Finding the biaxial strain in its plane that gives WMoTe4 (single layer) a chosen ionisation energy

The aim here is to find the biaxial strain in its plane at which the ionisation energy of WMoTe4 (single layer) comes to 4.825 eV, within 0.009 eV. Each step is an LDA+SOC calculation run in VASP. The crystal structures had been relaxed beforehand with a different method, PBE. Since calculations could be done at -2.4, -1.2, 0, +1.2 and +2.4 % only, the question must be answered among these values.

At +2.4 %, the starting point, the result is 4.981 eV. Starting from the end of the range gave a value that was too high. That leaves settings on one side only. With +1.2 % the result is 4.923 eV. The linear estimate from the last two runs is about -0.8 %. The nearest setting we can use is -1.2 %, giving 4.829 eV. We have thus reached 4.825 eV within the tolerance, and the search finishes here.